## A search among crystals that contain lithium for a chosen bulk modulus

This search looks among 13 crystals that contain lithium for a bulk modulus of 20.00 GPa within 3.00 GPa. Candidates are taken one by one, and each is calculated with PBEsol in VASP. Earlier calculations provide the volume per atom of all candidates, listed here.

| candidate | volume per atom (Å³) |
|---|---|
| Na3LiI4 (Pm-3m) | 31.282 |
| CsRbLiInCl6 (F-43m) | 26.207 |
| LiGa2Au (Heusler) | 15.576 |
| LiGaPb2O6 (P-31m) | 11.845 |
| BaLiCl3 (cubic perovskite) | 21.981 |
| Li2InPTe (P4/mmm) | 21.203 |
| Li2MgGa (P6_3/mmc) | 18.715 |
| Li5BrCl4 (Immm) | 16.948 |
| LiScS2 (P-6m2) | 20.430 |
| Li2AgSn (F-43m) | 17.015 |
| LiCrS2 (P-3m1) | 15.216 |
| Li4SiO4 (Cmcm) | 8.993 |
| LiMgAlF6 (P312) | 9.842 |

Earlier results for crystals that contain lithium show that those with a larger volume per atom mostly have a lower bulk modulus, and we use this to guide the choice. Li5BrCl4 is the first candidate. Its result is 33.65 GPa. The result is too high. Going to a larger volume per atom leads us to Li2MgGa (volume per atom 18.715 Å³), with a result of 31.43 GPa. From a straight line through the two most recent results, the target corresponds to a volume per atom of about 27.813 Å³. The closest remaining crystal is CsRbLiInCl6 (26.207 Å³), with a result of 24.40 GPa. A linear estimate from the last two results places the target near a volume per atom of 30.896 Å³. The nearest remaining candidate is Na3LiI4 (31.282 Å³), which yields 18.14 GPa. This crystal meets the target within the tolerance, and no further candidates need to be checked.